Worked exercise: using PBE+D3(BJ) in VASP 6.6.1, determine the biaxial strain in the (001) plane for which the density of Sn2Se3S (P2/m) equals 5.51 g/cm³ to within 0.01 g/cm³. Only the settings 0, +1.2, +2.4 and +3.6 % can be computed. Intermediate values are not available.

We begin at 0 % and obtain 5.64 g/cm³. Our value is too high at this stage. Since stretching a crystal usually lowers its density, the next setting to try is +1.2 %, and it gives 5.59 g/cm³. From a linear estimate, about +3.1 % should hit the target. The closest available setting is +3.6 %, and its result is 5.51 g/cm³. The value is now close enough to 5.51 g/cm³, and no further runs are needed.